I looked for a density of 2.307 g/cm³, within 0.200 g/cm³, among 12 crystals that contain silicon. Each candidate was calculated in turn, using SevenNet-l3i5+D3(BJ) in SevenNet 0.13.0.

Each candidate's mean atomic mass was already available:

| candidate | structure | mean atomic mass (u) |
|---|---|---|
| SiGe5Sn2 | Fmm2 | 79 |
| Si5GeN8 | R-3m | 23 |
| TiSiS4 | P-4m2 | 34 |
| Si2GeSn3N8 | Cm | 43 |
| Hf2SiGeO8 | I-4m2 | 49 |
| SiO2 | P6_422 | 20 |
| SiGePb2O8 | Pm | 54 |
| SiGeO4 | P-6m2 | 27 |
| SiGe5Sn2 | Ama2 | 79 |
| Zr2SiGeO8 | I-4 | 34 |
| Si3GeO8 | Cmmm | 24 |
| Ti2SiGeO8 | I-4m2 | 27 |

The choice follows a trend seen for crystals that contain silicon: where the mean atomic mass is higher, the density is mostly higher too.

I started with Ti2SiGeO8, which gave 4.387 g/cm³. The result was above the target. So I went to a lower mean atomic mass and chose SiO2 (20 u). That gave 2.402 g/cm³. That matches 2.307 g/cm³ within the tolerance. This is the one. It took two runs.